Tuning the volume per atom of NaHg (Cmcm) by pressure

At which pressure does the volume per atom of NaHg (Cmcm) reach 23.4 Å³, within 0.2 Å³? PBEsol calculations in VASP are used to find out. Calculations are available only at 0, 1, 2, 3 and 4 GPa.

The search begins at 0 GPa, with a result of 24.6 Å³. Because pressure lowers the volume per atom, a value that is too high points to 2 GPa as the next setting. That run gives 22.4 Å³. A straight line through the last two results puts the target near 1.1 GPa. We run the nearest available setting, 1 GPa, and get 23.4 Å³. That matches the target of 23.4 Å³ within the tolerance, and the search stops here.